Volume per atom of Hf4C3N (Cmmm) as a function of strain along [100] under uniaxial stress

The strain along [100] under uniaxial stress is varied until the calculated volume per atom of Hf4C3N (Cmmm) comes within 0.010 Å³ of 12.131 Å³. All runs use PET-OMAD-S in UPET. The setting can take only the values -1.5, 0, +1.5 and +3 %, and no others are available for calculation.

At 0 %, the first run yields 12.028 Å³. At this stage the result was too low. It is known that stretching a crystal usually gives it more volume. Accordingly, the search moved to +1.5 %, where the calculated value was 12.126 Å³. This satisfies the tolerance. In total the search comprised two runs.